### Bi3SbTe6 (single layer): setting the electron affinity by biaxial strain in its plane

Sought here is the biaxial strain in its plane that gives Bi3SbTe6 (single layer) an electron affinity of 4.344 eV within 0.050 eV. The values come from r2SCAN in VASP. Prior to these calculations, PBEsol was used to relax the structures. Sampling is restricted to -3, -1.5, 0, +1.5 and +3 %, with nothing in between.

The search begins at +3 %, with a result of 4.691 eV. Too high: that was the outcome of the first run, made at the end of the available range. With the search now confined to one side, 0 % is tried next and gives 4.201 eV. Drawing a straight line through the last two points puts the target near +0.9 %, so +1.5 % comes next and gives 4.454 eV. No setting meets the tolerance. The neighbouring settings 0 % and +1.5 % bracket the target of 4.344 eV, but neither result lies close enough. Closest is +1.5 %, at 4.454 eV. A straight line between the two results reaches the target at about +0.8 %.